## Finding the strain along [1-100] under uniaxial stress that gives W2MoN3 (P-6m2) a chosen volume per atom

In this part I wanted to find out at which strain along [1-100] under uniaxial stress the volume per atom of W2MoN3 (P-6m2) reaches 9.789 Å³, within 0.007 Å³. To answer this I ran calculations with MACE-MPA-0 in MACE 0.3.16. Runs were possible only at -3, -2, -1 and 0 %, so I had to choose from these values.

My first run, at 0 %, gave 9.880 Å³. Because stretching a crystal usually gives it more volume, and my value was too high, I tried -1 % next and obtained 9.841 Å³. Using the last two runs for a linear estimate, I expected the target at roughly -2.3 %. At -2 %, the closest setting I had, the result was 9.803 Å³. Since the change was in the right direction but too small, I continued to -3 % and got 9.768 Å³. My search ended without a suitable setting. The target of 9.789 Å³ falls between the results of -3 % and -2 %, and since these are neighbours, there is nothing in between to try. The closest result is 9.803 Å³, for -2 %. Interpolating linearly, I would expect the target at about -2.4 %.